**Search over strain along [0001] under uniaxial stress for a target band gap in MgTe (wurtzite)**

Calculations with PBE in VASP were run to find the strain along [0001] under uniaxial stress that brings the band gap of MgTe (wurtzite) to 2.244 eV, within 0.006 eV. For this search, the permitted settings are 0, +0.8, +1.6 and +2.4 % and no others.

The search begins at 0 %, which gives 2.365 eV. A value that is too high, from a first run at an extreme setting, leaves settings on one side only. Next in line was +1.6 %, which gave 2.287 eV. A straight line through the last two runs reaches the target at about +2.48 %. The nearest available setting is +2.4 %, which gives 2.240 eV. With this, the search is complete after three runs.